The question is at which strain along [001] under uniaxial stress the mean nearest-neighbour distance of Sb2AsPO10 (C2) reaches 1.7222 Å, within 0.0004 Å, and PBE calculations in VASP are used to find it. Only -1.5, -0.75, 0, +0.75 and +1.5 % are available as settings for the runs.

The first run, at 0 %, gives 1.7233 Å. At this point the result is too high. We know that stretching a crystal usually moves its atoms apart, so the search moves to -1.5 %, and that run gives 1.7193 Å. Drawing a straight line through the two most recent points puts the target near -0.41 %, so the next run is at -0.75 %, the closest setting available, and it yields 1.7212 Å. Since -0.75 % and 0 % are neighbours and their results fall on either side of 1.7222 Å, there is no setting left between them to try. Neither is within the tolerance, so the best we can report is -0.75 % with 1.7212 Å, along with a linear estimate of about -0.39 % for where the target would be reached.

Putting the runs together in the order they were made gives the following table.

| strain (%) | mean nearest-neighbour distance (Å) |
|---|---|
| 0 | 1.7233 |
| -1.5 | 1.7193 |
| -0.75 | 1.7212 |